Screening films that contain selenium by ionisation energy

Among 12 films that contain selenium, we look for one with an ionisation energy of 4.77 eV, within 0.06 eV. The ionisation energy is calculated for one candidate at a time with PBEsol in the unnamed code.

For each of the candidates, the mean nearest-neighbour distance is known from previous calculations:

| candidate | crystal structure | film | mean nearest-neighbour distance (Å) |
|---|---|---|---|
| PdSeS(010) | Pca2_1 | 5.9 Å | 2.2675 |
| GeSnTeSe(11-20) | R3m | 8.4 Å | 2.6786 |
| Zn2BeSe2S(11-20) | P3m1 | 5.7 Å | 2.2338 |
| Pb2SeS(110) | P4mm | 15.3 Å | 2.8333 |
| Zr5Se2O8(101) | – | 15 Å, Se at the surface | 2.1829 |
| Pb5Te3Se2(11-20) | R-3m | 4.5 Å | 2.9154 |
| HfTiSe4(010) | Pc | 6.5 Å | 2.4529 |
| Hg5Te2Se2S(11-20) | R3m | 4.4 Å | 2.5971 |
| Ba2HfSe4(100) | I4/mmm | 12.8 Å | 2.7518 |
| TaInSe2S2(001) | P2_1/c | 9.5 Å | 2.4364 |
| Bi2Se3(010) | Pnma | 4.1 Å | 2.6854 |
| GaCuSe2(110) | I-42d | 17.7 Å | 2.3733 |

Earlier results for films that contain selenium show that those with a larger mean nearest-neighbour distance mostly have a lower ionisation energy. This trend guides the choice among the candidates.

1. The first candidate is PdSeS(010), whose ionisation energy comes out at 5.30 eV.
2. Too high, so we move to a larger mean nearest-neighbour distance. The choice is HfTiSe4(010), whose mean nearest-neighbour distance is 2.4529 Å, and its result is 6.04 eV.
3. The rule of thumb does not hold for HfTiSe4(010), whose result moved away from the target. Other things besides the mean nearest-neighbour distance matter, so the search continues. To bring the value down toward the target, we take Pb5Te3Se2(11-20), with a larger mean nearest-neighbour distance of 2.9154 Å. Its result is 4.72 eV.

This result is within the tolerance, and so this crystal is the answer to the search.